The task is to find, among 9 crystals that contain copper, one with a maximum atomic spin moment of 4.604 μB (within 0.100 μB). Candidates are calculated one by one using HSE06 in the unnamed code. For reference, the table below gives the mean nearest-neighbour distance of the candidates, taken from earlier calculations.

<table>
<tr><th>candidate</th><th>structure</th><th>mean nearest-neighbour distance (Å)</th></tr>
<tr><td>MnCu2SiS4</td><td>Pmn2_1</td><td>2.2185</td></tr>
<tr><td>NiCuO2</td><td>R-3m</td><td>1.8439</td></tr>
<tr><td>MnCuAgSiTe4</td><td>I-4</td><td>2.6049</td></tr>
<tr><td>MnAlCu2</td><td>Heusler</td><td>2.6042</td></tr>
<tr><td>MnCuO2</td><td>I4_122</td><td>1.9384</td></tr>
<tr><td>FeCu3Se2S2</td><td>Cmm2</td><td>2.2956</td></tr>
<tr><td>Mn3CuO4</td><td>Fmmm</td><td>1.9341</td></tr>
<tr><td>Ba2CuP2O8</td><td>C2/m</td><td>1.7353</td></tr>
<tr><td>Al2NiCu3O6</td><td>C2/m</td><td>1.8442</td></tr>
</table>

Earlier results for crystals that contain copper show that those with a larger mean nearest-neighbour distance mostly have a larger maximum atomic spin moment. We use this to choose the next candidate.

We start with Al2NiCu3O6 and get 1.703 μB.

That is below the target. A crystal with a larger mean nearest-neighbour distance should help, so MnCuAgSiTe4 (2.6049 Å) is next, giving 4.655 μB.

That matches 4.604 μB within the tolerance, so this is our crystal.